At which pressure does the lattice parameter c of GeO2 (rutile) reach 2.888 Å, within 0.001 Å? We answer this with calculations using PET-OMat-S in UPET. For this question, the runs are limited to 0, 2.5, 5, 7.5 and 10 GPa. Other settings cannot be computed here.

For a start, we try 5 GPa, which gives 2.893 Å. Our result is too high, so we need to move the setting. We know that pressure usually shortens the lattice parameters. That points us to 7.5 GPa, which gives 2.888 Å. Good, that lies within the tolerance of the target value. The search ends here.